Picking one of the crystals that contain molybdenum by its Young's modulus

This page tracks a search through 14 crystals that contain molybdenum for a Young's modulus of 263.0 GPa within 10.0 GPa, with each candidate calculated separately in UPET at the PET-OMat-S level. The table below collects the formation energy for every candidate, taken from earlier calculations.

| candidate | formation energy (eV/atom) |
|---|---|
| ZrNbMoC2 (R3m) | -0.5055 |
| Hf2TiVMo8 (P-4m2) | 0.0129 |
| TaCo2Mo (Cmmm) | -0.0358 |
| NiCuIrMo (Pmmm) | 0.0819 |
| TaW3Mo (Fmm2) | -0.0501 |
| CrMo5N6 (P-3m1) | -0.4960 |
| TiAlCoMo (F-43m) | -0.0169 |
| TaW2Mo (Cmm2) | -0.0616 |
| CoNiMo2 (Pmmm) | 0.0147 |
| Mg2MoB6 (P6/mmm) | -0.2185 |
| PdMoSi2 (P2_1) | -0.3829 |
| NbMoCN (P3m1) | -0.3984 |
| Ag3Mo5 (C2/m) | 0.5063 |
| VCoNi3Mo (C2) | -0.1192 |

Among crystals that contain molybdenum, a higher formation energy has mostly gone together with a lower Young's modulus in earlier results. We use this to choose the next candidate.

1. The search begins with TaW3Mo, at 293.4 GPa.
2. That is too high, so a crystal with a higher formation energy is next: CoNiMo2, whose formation energy is 0.0147 eV/atom. It gives 269.2 GPa.

This is the crystal we were looking for, so the search ends here, after two runs.